## Finding the biaxial strain in the (010) plane that gives Ga5As2P3 (C2) a target band gap

At which biaxial strain in the (010) plane does the band gap of Ga5As2P3 (C2) come to 1.71 eV, within 0.02 eV? To answer this, rSCAN calculations are run in GPAW 26.7.0 at several settings. Before these calculations, the structures had been relaxed with a different method, r2SCAN. Runs are available only at the following settings: -3, -2, -1 and 0 %.

The starting point is 0 %, and the result there is 1.77 eV. The first run used the setting at one end of the available range, and its result was too high. Only settings on one side of it remain, so the next run uses -1 %, which gives 1.67 eV. Since -1 % and 0 % are neighbours among the available settings and their results bracket 1.71 eV without either being within the tolerance, no setting satisfies the search. The best available is -1 %, at 1.67 eV. Linear interpolation gives about -0.6 % for the target.